Which of 10 crystals that contain cobalt has a volume per atom of 7.3 Å³, within 0.2 Å³? To answer this, the volume per atom is calculated for one candidate at a time with LDA in Quantum ESPRESSO 7.5.

Known values of the mean atomic mass for all candidates appear in the table below.

| candidate | structure | mean atomic mass (u) |
|---|---|---|
| CrCoAs | P4/nmm | 62 |
| ZrCoBi | half-Heusler | 120 |
| CoNiIrSi6 | I4mm | 53 |
| VAlCo2 | Heusler | 49 |
| CoGe2 | fluorite | 68 |
| CoHO2 | Cmcm | 23 |
| Co2IrSi3 | P4/mmm | 66 |
| In2Fe4Co | R-3m | 73 |
| AlCo2Ru | Heusler | 61 |
| CoNi7 | Fm-3m | 59 |

Earlier results for crystals that contain cobalt show that those with a higher mean atomic mass mostly have a larger volume per atom, and this guides the choice.

The first candidate is AlCo2Ru, with a calculated volume per atom of 11.6 Å³. Since the result exceeds the target, the next candidate is VAlCo2, with a lower mean atomic mass of 49 u. Its result is 11.1 Å³. A lower mean atomic mass is needed after this high result, and CoHO2, at 23 u, is calculated next, giving 7.3 Å³. In total three runs were needed to find the crystal that was looked for.